The aim is to determine the biaxial strain in the (001) plane for which CdTe (rock salt) attains a volume per atom of 26.57 Å³, within a tolerance of 0.07 Å³. The calculations are carried out in GPAW 26.7.0 with r2SCAN. Calculations are available only at the following settings: -4.5, -3, -1.5 and 0 %.

The search begins at 0 %, where the result is 27.94 Å³. So far the result is too high. It is known that stretching a crystal usually gives it more volume. The search therefore moves to -3 %, which yields 27.03 Å³.

The straight line defined by the last two runs meets the target at approximately -4.5 %. The next run is therefore made at -4.5 %, the nearest available setting, giving 26.60 Å³. With this result inside the tolerance, the search is complete after three runs.